At which pressure does the volume per atom of TiNiSi4 (P2/c) come to 12.2 Å³, within 0.1 Å³? I answered this with PBEsol calculations in VASP. Runs can be done at 0, 2.5, 5 and 10 GPa and at no other setting.

I started at 5 GPa, which gave 12.6 Å³.
The current value is too high. Pressure lowers the volume per atom, so I chose 10 GPa as the next setting. It gave 12.2 Å³.
Since this lies within the tolerance, no further runs were needed. The search took two runs in total.